Let's find the thickness of a film with (010) faces at which the minimum direct gap of MgZnCd2Te4 (Cm) hits 1.57 eV, within 0.03 eV. We use VASP with PBE for each run. The settings we can run are 4.6, 6.9, 9.2 and 11.5 Å, and those are the only ones available to us.

First we try 6.9 Å. The result is 1.70 eV. The result is too high, and we need a second point to know which way to move. At 11.5 Å we get 1.56 eV. Close enough, so no further runs are needed.